The aim is to find which of 11 crystals of space group Cc that contain oxygen has a mean nearest-neighbour distance of 1.6204 Å, within 0.0100 Å. The mean nearest-neighbour distance is calculated for one candidate at a time with PET-OMAD-S in UPET.

The mean atomic mass of each candidate is already known and is listed below.

| candidate | mean atomic mass (u) |
|---|---|
| GeO2 | 34.9 |
| NbVO5 | 32.0 |
| Zr2N2O | 45.3 |
| Mg2VInO6 | 31.0 |
| SiO2 | 20.0 |
| HfSnO4 | 60.2 |
| SnSiO4 | 35.1 |
| SiGeN2O | 28.9 |
| TiSnO4 | 38.4 |
| Hf2N2O | 80.2 |
| Ti2N2O | 27.9 |

Among crystals of space group Cc that contain oxygen, earlier calculations indicate that those with a higher mean atomic mass generally also have a larger mean nearest-neighbour distance, and the selection was made on this basis.

The first calculation, for GeO2, yields a mean nearest-neighbour distance of 1.7470 Å.

To lower the result, a candidate with a lower mean atomic mass is selected: SiO2 (20.0 u), giving 1.6165 Å.

As the result lies within the tolerance, the search ended with this crystal.